### Search over share of Sn replaced by Si for a prescribed lattice parameter c of SnO2 (Pbcn)

Target: lattice parameter c of SnO2 (Pbcn) equal to 4.797 Å, tolerance 0.040 Å. Variable: share of Sn replaced by Si. Method: r2SCAN. Program: the unnamed code. Runs are available only at the following settings: 0, 25, 50, 75 and 100 %.

Run 1, at 100 %: 4.483 Å. First run: boundary setting, value too low. Consequently only one direction is open. The next run, with 50 %, returns 4.813 Å. The tolerance is met. No further runs are made.